Which of the films that contain tungsten has the density of states near the Fermi level we want

Among 13 films that contain tungsten, is there one whose density of states near the Fermi level comes to 0.887 states/eV per atom, within 0.020 states/eV per atom? The density of states near the Fermi level of each candidate is worked out in turn, using r2SCAN in the unnamed code.

For each candidate, the mean nearest-neighbour distance has already been calculated. Those values are as follows.

```json
[
  {"candidate": "W3SO5(110)", "crystal structure": "–", "film": "10 Å, S at the surface", "mean nearest-neighbour distance (Å)": 2.00},
  {"candidate": "WGe(001)", "crystal structure": "P2_13", "film": "12.5 Å", "mean nearest-neighbour distance (Å)": 2.51},
  {"candidate": "Ta4W(100)", "crystal structure": "I4/m", "film": "7.3 Å", "mean nearest-neighbour distance (Å)": 2.71},
  {"candidate": "WGe2(101)", "crystal structure": "I4/mmm", "film": "15.3 Å", "mean nearest-neighbour distance (Å)": 2.65},
  {"candidate": "V3Al2WC2(11-20)", "crystal structure": "P3m1", "film": "5.8 Å", "mean nearest-neighbour distance (Å)": 2.13},
  {"candidate": "WO2(100)", "crystal structure": "rutile", "film": "5.0 Å", "mean nearest-neighbour distance (Å)": 1.94},
  {"candidate": "TaWMo2(010)", "crystal structure": "Cmm2", "film": "6.8 Å", "mean nearest-neighbour distance (Å)": 2.71},
  {"candidate": "Ta2WCN2(010)", "crystal structure": "Amm2", "film": "17.5 Å", "mean nearest-neighbour distance (Å)": 2.18},
  {"candidate": "Zr2WSi2(100)", "crystal structure": "P4/mbm", "film": "10.0 Å", "mean nearest-neighbour distance (Å)": 2.58},
  {"candidate": "Ta5W7Mo2(100)", "crystal structure": "–", "film": "11 Å, Mo at the surface", "mean nearest-neighbour distance (Å)": 2.68},
  {"candidate": "WP2(010)", "crystal structure": "C2/m", "film": "7.9 Å", "mean nearest-neighbour distance (Å)": 2.38},
  {"candidate": "W3Mo(010)", "crystal structure": "Cmmm", "film": "4.5 Å", "mean nearest-neighbour distance (Å)": 2.59},
  {"candidate": "TaW3Mo(010)", "crystal structure": "Fmm2", "film": "9.0 Å", "mean nearest-neighbour distance (Å)": 2.70}
]
```

For films that contain tungsten, past results indicate that the mean nearest-neighbour distance and the density of states near the Fermi level tend to rise together. A larger mean nearest-neighbour distance therefore points to a higher density of states near the Fermi level, which informs the next choice.

1. We start with W3Mo(010), which gives 0.860 states/eV per atom.
2. The result falls short, pointing to a crystal with a larger mean nearest-neighbour distance. We take WGe2(101), at 2.65 Å, and obtain 0.379 states/eV per atom.
3. The result for WGe2(101) is further from the target than before, against the rule of thumb, which means the mean nearest-neighbour distance does not tell the whole story. The search goes on regardless. Since the value is below the target, a crystal with a larger mean nearest-neighbour distance comes next. Ta4W(100), whose mean nearest-neighbour distance is 2.71 Å, yields 0.886 states/eV per atom.

This is the crystal being sought, so the search ends here.